**Searching crystals of space group Pm for a chosen maximum zone-centre phonon frequency without LO shift**

Among 15 crystals of space group Pm, one with a maximum zone-centre phonon frequency without LO shift of 901.2 cm⁻¹ is sought. The tolerance is 30.0 cm⁻¹. Calculations run one by one with UPET and PET-MAD-S 1.6.

The volume per atom of every candidate is known from earlier calculations. It is listed below.

| candidate | volume per atom (Å³) |
|---|---|
| HfSiC2 | 12.4 |
| TiSi4GeN8 | 11.3 |
| Zr2TiPdSi4 | 16.5 |
| Pt4SiGe3 | 16.1 |
| ScGe4Bi3Te10 | 32.6 |
| Si5GeN8 | 10.7 |
| GaAuAsP | 21.9 |
| Al2GaIn5Sb2N6 | 17.1 |
| Ti3TaSi4 | 14.8 |
| K2TaNbO6 | 12.9 |
| GaInAsN | 18.8 |
| Mg2ZnCdSe4 | 26.0 |
| Cu3Ag2PdSn2 | 15.9 |
| InCu3Ag2Sn2 | 17.9 |
| Zr2Nb2Si3Ge | 16.6 |

The choice of candidate follows a rule for crystals of space group Pm. In earlier results, a larger volume per atom mostly came with a lower maximum zone-centre phonon frequency without LO shift. The search starts with Cu3Ag2PdSn2. The result is 185.8 cm⁻¹. The target is higher. Hence Si5GeN8 is tried, whose volume per atom is smaller at 10.7 Å³. Its value is 1038.4 cm⁻¹. The linear estimate from the last two results is a volume per atom of roughly 11.5 Å³. TiSi4GeN8, with 11.3 Å³, is the closest of those left, and its result is 1033.5 cm⁻¹. The value is too high. The search moves to a larger volume per atom. For Ti3TaSi4, with 14.8 Å³, the result is 460.2 cm⁻¹. If the last two results are joined by a straight line, the target corresponds to a volume per atom of roughly 12.1 Å³. Among those not yet calculated, HfSiC2 (12.4 Å³) is nearest, and the result is 899.5 cm⁻¹. This crystal is the one that was looked for.